### Tuning the lattice parameter c of TiAl (WC type) by pressure

TiAl (WC type): which pressure gives a lattice parameter c of 4.591 Å, to within 0.006 Å? Calculations with RPBE in ABINIT 10.8.3 should answer this. Only 0, 4, 8 and 12 GPa can be run, and nothing else is available.

Run 1, at 0 GPa, gives 4.672 Å. 4 GPa next, because the value is too high and pressure usually shortens the lattice parameters. Result: 4.629 Å. Drawing a straight line through the last two points puts the target near 7.5 GPa. The closest setting on offer is 8 GPa. Result: 4.593 Å. This is close enough to 4.591 Å, so the search ends here, after three runs.